The aim was to find which of 15 crystals that contain nitrogen had a density of 7.0 g/cm³, within 0.4 g/cm³. The density was calculated for one candidate at a time with LDA in SIESTA 5.4.2.

Known values of the mean atomic mass for the candidates were as follows.

| candidate | structure | mean atomic mass (u) |
|---|---|---|
| ScBN2 | P-6m2 | 20.9 |
| TiSnN2Cl2 | Pmm2 | 44.2 |
| HfNbN | P4/nmm | 95.1 |
| MgSiN2 | I-42d | 20.1 |
| Mg4SiGe2SnN8 | P1 | 31.3 |
| TaNb3N4 | R-3m | 64.5 |
| Sr2BrN | R-3m | 67.3 |
| Ta2N | R-3m | 125.3 |
| InN | NiAs type | 64.4 |
| ScAlIn2N4 | R3m | 44.7 |
| Al3Ga2InN6 | Cm | 34.9 |
| Zr2CN | R-3m | 52.1 |
| TiWN | R3m | 81.9 |
| Ta2NbN3 | P-6m2 | 82.8 |
| YScAl2N4 | C2/m | 30.5 |

Earlier results for crystals that contain nitrogen showed that those with a higher mean atomic mass mostly had a higher density. This trend guided the choice of candidates.

The search began with ScBN2, which gave 3.3 g/cm³. Since the value fell short of the target, Zr2CN was chosen for its higher mean atomic mass of 52.1 u. Its result was 7.1 g/cm³. This crystal met the target, so the search stopped here.